## Which of the crystals that contain aluminium has the wanted Young's modulus

The task was to find a crystal with a Young's modulus of 361.0 GPa, within 10.0 GPa, among 13 crystals that contain aluminium. Calculations used PBEsol in Quantum ESPRESSO, one crystal after another. Earlier calculations gave the formation energy of each candidate. The table lists them.

```
candidate          formation energy (eV/atom)
AlAgTe2 (P-4m2)                         -0.25
TiAl6W (Cmmm)                           -0.30
AlHgSbSe (R3m)                          -0.24
Al2BSb2As (I-4m2)                        0.07
Sc4AlN5 (I4/mmm)                        -1.89
AlBN2 (R3m)                             -1.06
AlGaTlP3 (P3m1)                         -0.21
AlInO3 (R3c)                            -2.34
Ti6AlInC2 (Fm-3m)                       -0.64
Al3Cu5 (Cmmm)                           -0.21
AlGaBiP (P3m1)                          -0.11
Sc4Al3Ru (Im-3m)                        -0.50
Sc2AlNi3 (P-3m1)                        -0.56
```

We relied on a trend seen in crystals that contain aluminium. Where the formation energy was higher, the Young's modulus was mostly lower. The next candidate was picked on that basis.

A first calculation on Sc2AlNi3 gave a Young's modulus of 143.2 GPa. Below the target. A crystal with a lower formation energy was needed. We took Sc4AlN5 (-1.89 eV/atom), which gave 392.4 GPa. This was too high. We picked AlBN2, with a higher formation energy of -1.06 eV/atom. The result was 357.8 GPa. That result lay within the tolerance. This was the crystal looked for, found after three runs.